**Solving for strain along [110] under uniaxial stress at a prescribed mean nearest-neighbour distance of CdTe (zinc blende)**

We seek the strain along [110] under uniaxial stress that brings the mean nearest-neighbour distance of CdTe (zinc blende) to 2.8327 Å, within 0.0004 Å, using r2SCAN calculations in GPAW. The admissible settings are -2.4, -1.2, 0, +1.2 and +2.4 %, and no others.

The first run is at 0 % and gives 2.8315 Å.
The value so far is too low. Since stretching a crystal usually moves its atoms apart, the next setting is +2.4 %, on the side this indicates. It gives 2.8337 Å.
A straight line through the last two runs reaches the target at about +1.3 %. The nearest available setting is +1.2 %, which gives 2.8328 Å.
That meets the target: +1.2 %, with 2.8328 Å, after three runs.